We look for the crystal among 10 crystals of space group P6/mmm that contain silicon whose lattice parameter a is 4.2071 Å, within 0.0600 Å, and calculate the lattice parameter a of one candidate at a time with PET-OMat-S in UPET. Each candidate's mean atomic mass is known in advance, as the following table shows.

```
candidate   mean atomic mass (u)
BaSi2                      64.50
LaOs3Si2                  127.63
BaZrIr6Si4                124.52
BaTiIr6Si4                120.90
LaSi2                      65.03
BaHfIr6Si4                131.79
HfFe6Si6                   52.47
CoSi2                      38.37
ZrFe6Si6                   45.75
WSi2                       80.00
```

Among crystals of space group P6/mmm that contain silicon, a higher mean atomic mass mostly goes with a larger lattice parameter a, as earlier results show. The search uses this to pick candidates.

A calculation for HfFe6Si6, the first candidate, yields 4.8819 Å. That is too high, so the next candidate has a lower mean atomic mass: CoSi2, at 38.37 u. It gives 4.1918 Å. With this result, the search has found the crystal it looks for.